For Co2NiCu2 (Imm2), the biaxial strain in the (010) plane is varied until the calculated volume per atom equals 11.418 Å³ within 0.007 Å³. All runs use MACE-MPA-0 in MACE. Calculations are available only at the settings -0.5, 0, +0.5 and +1 %.

Starting at -0.5 %, the calculation produces 11.268 Å³. At this stage the value was too low. It is known that stretching a crystal usually gives it more volume. The search therefore turned to 0 %, and the result was 11.319 Å³.

The last two results, joined by a straight line, point to about +0.97 %. Since the nearest available setting is +1 %, the next run is made there. It gives 11.417 Å³. The result falls within the tolerance, which ends the search after three runs.